Setting the band gap of Al2GaN3 (P4/nmm) by pressure

The aim is to find the pressure at which Al2GaN3 (P4/nmm) has a band gap of 2.36 eV within 0.03 eV, using LDA calculations in FLEUR MaX-R8.1. Crystal structures were taken from earlier r2SCAN relaxations. Runs are available only at 0, 5, 10 and 20 GPa.

A first calculation at 0 GPa yields 2.21 eV. A run at one limit of the range gave a value that is too low. The search can only move inward from there. Next comes 5 GPa, with a result of 2.35 eV. The result matches the target of 2.36 eV within the tolerance, so the search stops after two runs.